**Search over biaxial strain in the (001) plane for a target volume per atom of MgZnO2 (P4/mmm)**

At which biaxial strain in the (001) plane does the volume per atom of MgZnO2 (P4/mmm) come to 9.667 Å³, within 0.020 Å³? Runs with PBEsol in Quantum ESPRESSO were made to find out. No runs were possible between or beyond the listed settings, which were -1.2, 0, +1.2 and +2.4 %.

At 0 %, the first run gave 9.545 Å³. The next setting, +2.4 %, was chosen on the side indicated by the fact that stretching a crystal usually gives it more volume, as the value so far was too low. It gave 9.812 Å³. A straight line through the last two runs reached the target at about +1.1 %. The nearest setting available, +1.2 %, gave 9.677 Å³. This was within the tolerance, and the search ended after three runs.